# Finding a crystal with a wanted transverse speed of sound among crystals that contain bromine

This search goes through 10 crystals that contain bromine to find one with a transverse speed of sound of 1.47 km/s, within 0.04 km/s. The transverse speed of sound is calculated with PBE in VASP, one candidate at a time. The following table shows the mean atomic mass of each candidate, known in advance.

| candidate | mean atomic mass (u) |
|---|---|
| CsPbBr3 (cubic perovskite) | 116.0 |
| Cs2Ca2Br5Cl (I4/mmm) | 78.1 |
| Cu3I2Br (Imm2) | 87.4 |
| Li6BrClO2 (P4/mmm) | 18.9 |
| BaBr2 (fluorite) | 99.0 |
| Na3LiBrCl3 (R3m) | 32.8 |
| Cu4Br3Cl (Pm-3m) | 66.2 |
| Cs2Ca2BrCl5 (I4/mmm) | 60.3 |
| Sr4H4BrCl3 (I4mm) | 45.1 |
| CsRb3I2Br2 (I4/mmm) | 100.4 |

Among crystals that contain bromine, those with a higher mean atomic mass have mostly shown a lower transverse speed of sound in earlier results. That rule guides the choice here.

As a first try, Sr4H4BrCl3 gives 2.38 km/s. That is too high, so next is a crystal with a higher mean atomic mass: Cs2Ca2Br5Cl, at 78.1 u. It gives 1.79 km/s. Next, we draw a straight line through the last two results. It meets the target near a mean atomic mass of 96.0 u, so we take BaBr2, the closest remaining candidate at 99.0 u, and get 1.47 km/s. This crystal matches the target, which ends the search after three runs.